At which biaxial strain in the (110) plane does the volume per atom of BPO4 (I-4) come to 10.88 Å³, to within 0.02 Å³? We answer this question with PBEsol calculations in Quantum ESPRESSO. Only the settings 0, +0.5, +1 and +1.5 % may be used for runs. Intermediate values are not accessible.

At +1.5 %, the initial run gives 10.92 Å³. As the value found so far is too high and stretching a crystal usually gives it more volume, the search continues with +1 %. The result at this setting is 10.83 Å³. Between the neighbouring settings +1 % and +1.5 % the result passes through the target value 10.88 Å³, but neither setting brings it within the tolerance. The best available choice is +1.5 %, which gives 10.92 Å³. A linear estimate between the two results places the target near +1.28 %.